A search for a set transverse speed of sound across crystals of space group P-43m

Goal: pick, from 13 crystals of space group P-43m, a crystal with a transverse speed of sound of 3.2 km/s within 0.1 km/s. The transverse speed of sound comes from PBEsol runs in VASP, one candidate at a time. The table below lists the volume per atom of each candidate from earlier calculations.

```
candidate    volume per atom (Å³)
Zn4TeS3                      21.3
Be4Te3O                      17.3
Mg3PbSe4                     29.1
Sn5C3                        20.0
ZnHg3Se4                     27.2
Li4Zn4SbP3                   16.6
Mn3BeSe4                     22.6
Li4Mg4BiAs3                  20.9
Mg4Ag3PdSb4                  22.0
In4Sb3N                      28.8
Al3InN4                      11.6
Cd4Se3S                      27.3
ZnCd3Se4                     26.7
```

For crystals of space group P-43m, earlier results link a larger volume per atom to a lower transverse speed of sound in most cases, and the search follows this trend. The first candidate is Al3InN4, with a transverse speed of sound of 4.6 km/s. Above target. Next comes Sn5C3, with a larger volume per atom (20.0 Å³), and the result is 2.3 km/s. Fitting a straight line to the last two points gives a volume per atom of roughly 16.7 Å³. Of the remaining crystals, Li4Zn4SbP3 comes closest at 16.6 Å³. It yields 3.3 km/s. The result lies within the tolerance, so this is the crystal we look for, found after three runs.